The task is to find the strain along [001] under uniaxial stress at which Fe2MoB4 (Immm) has a transverse strain of 0.321 %, to within 0.040 %. Calculations with PBEsol, run in GPAW 26.7.0, are used for this. The setting can take only the values -1.5, -0.75, +0.75 and +1.5 %, and each run uses one of these.

The first run, at -0.75 %, gives 0.201 %.

So far the value is too low. It is known that a crystal that is stretched in one direction usually shrinks across it. The search therefore moves to -1.5 %, with the result 0.406 %.

The search ends without a match. Between the neighbouring settings -1.5 % and -0.75 % the result passes the target of 0.321 %, yet both results lie outside the tolerance. -1.5 % comes closest, at 0.406 %. Linear interpolation puts the target at about -1.19 %.